Calculations with HSE06 in VASP are used to find a strain along [100] under uniaxial stress for YScIn2N4 (Pmm2). At that setting, the band gap should equal 2.24 eV within 0.01 eV. The structures used here come from an earlier relaxation with PBE. The choice of setting is limited. A run can be made at -0.8, 0, +0.8 and +1.6 % only.

At 0 %, the starting point, the value is 2.35 eV. The value is above the target. The direction to move is not yet known, so we try -0.8 %. The result is 2.38 eV.

The result moved further from the target. The next setting, +1.6 %, lies on the other side. There the value is 2.24 eV. This lies within the tolerance of the target, so the search ends.